The aim is to find, among 12 crystals with the cubic perovskite structure, a crystal whose minimum direct gap is 2.7 eV to within 0.1 eV. The minimum direct gap was computed with HSE06 in VASP 6.6.1, one candidate at a time. The geometries entering these calculations come from a prior relaxation with r2SCAN.

The mean atomic mass of every candidate is known in advance and is listed below.

```
candidate  mean atomic mass (u)
ScAlO3                    23.99
CsSnBr3                   98.27
SrZrO3                    45.37
BaCuF3                    51.57
CaHfO3                    53.31
CaSnO3                    41.36
SrTiO3                    36.70
CaZrO3                    35.86
PbTiO3                    60.61
KMgF3                     24.08
BaTiO3                    46.64
BaZrO3                    55.31
```

Among crystals with the cubic perovskite structure, a higher mean atomic mass mostly goes with a smaller minimum direct gap, according to earlier results. This guides which candidate to try next. The search begins with CaHfO3. Its minimum direct gap is 5.7 eV. Since the result is too high, we moved to a higher mean atomic mass and calculated CsSnBr3 (98.27 u), obtaining 0.9 eV. Since the result is too low, we moved to a lower mean atomic mass and calculated PbTiO3 (60.61 u), obtaining 2.7 eV. With this result, the crystal is identified after three runs.